Here I looked for the biaxial strain in the (001) plane that gives Si3Ge3N8 (C2) a band gap of 3.08 eV, allowing a deviation of 0.02 eV. All runs used PBE+D3(BJ) in CP2K. For the crystal structures, a relaxation with another method, PBEsol, was done first. One thing to be aware of is that the setting cannot be varied freely. Runs are possible at -1.6, -0.8, 0, +0.8 and +1.6 % and at no other values.

The first run, at 0 %, gives 3.03 eV. Too low so far. To see which way the value moves, a second run was made at +1.6 %, with the result 2.79 eV. That step went the wrong way, so the next run is at -0.8 %, on the other side. It gives 3.09 eV. This is close enough to the target of 3.08 eV, and the search ends after three runs.

So you can follow the steps, I have put all the runs in a table in the order they were made.

| strain (%) | band gap (eV) |
|---|---|
| 0 | 3.03 |
| 1.6 | 2.79 |
| -0.8 | 3.09 |